For TiO2 (I4_1/amd), the volume per atom depends on the biaxial strain in the (001) plane. Runs with CHGNet 0.3.0+D3(BJ) in the chgnet package find the biaxial strain in the (001) plane that gives 11.423 Å³, within 0.010 Å³. The available settings are -3, -1.5, 0, +1.5 and +3 %. No other setting can be run.

The first run, at 0 %, gives 11.467 Å³. The value so far is too high. Since stretching a crystal usually gives it more volume, the next setting is -3 %. It gives 11.381 Å³.

A straight line through the last two runs reaches the target at about -1.5 %. The nearest available setting is -1.5 %. It gives 11.426 Å³. The result is close enough to the target. No further run is needed.